I look for the strain along [110] under uniaxial stress at which the volume per atom of TaP (I4_1md) comes to 15.815 Å³, within 0.010 Å³, using r2SCAN in VASP 6.6.1. The available settings are -0.8, 0, +0.8 and +1.6 %, and I have no runs between them.

I start at 0 %, which gives 15.760 Å³. Because stretching a crystal usually gives it more volume and the current value is too low, the next setting to try is +0.8 %. It gives 15.820 Å³. It meets the target of 15.815 Å³ within the tolerance, so I made no further runs. Between the runs, interpolation gives about +0.733 % for exactly 15.815 Å³.